**Effective hole mass across crystals that contain magnesium**

Target: an effective hole mass of 2.65 mₑ, within 0.10 mₑ. The candidates are 12 crystals that contain magnesium. We run r2SCAN calculations in the unnamed plane-wave code, one crystal after another. The geometries come from an earlier relaxation with PBE. Earlier calculations cover the band gap of each candidate. The values are collected in this table.

```
candidate            band gap (eV)
Mg3ZnSn2O8 (Pm)                2.9
Mg6BiSbAs2 (Ama2)              0.8
MgZn4CdO6 (P3m1)               0.8
Mg2Zn2Si4P5N3 (P1)             1.5
MgAlInO4 (R3m)                 3.1
BaMgSeO (Pm)                   2.4
MgZnCd4O6 (P3m1)               0.5
MgRh2O4 (spinel)               1.5
MgZn3Cd2Hg2Se8 (Cm)            0.9
Mg4SnO5 (R-3m)                 0.7
Mg2Zn2Si4P3N5 (P1)             2.1
Mg3TeS2 (P3m1)                 1.9
```

For crystals that contain magnesium, earlier results link band gap and effective hole mass. A larger band gap usually means a larger effective hole mass. The choice follows that link. The first candidate is BaMgSeO. Its effective hole mass comes out as 0.83 mₑ. The result is below the target. The next candidate should have a larger band gap. We take MgAlInO4, whose band gap is 3.1 eV, and get 2.66 mₑ. This is the crystal the search was after. It took two runs to find it.